## Finding the biaxial strain in the (001) plane that sets the volume per atom of ZrHfMo2C4 (C2/m)

We look for the biaxial strain in the (001) plane at which ZrHfMo2C4 (C2/m) has a volume per atom of 11.35 Å³, within 0.02 Å³. The runs use MACE-MPA-0 in MACE. The available settings are -2.4, -1.6, -0.8 and 0 %. No other settings can be run.

The first run, at 0 %, gives 11.45 Å³.

The current value is too high, and stretching a crystal usually gives it more volume. We therefore try -0.8 % and get 11.34 Å³. The value is close enough. The search ends after two runs.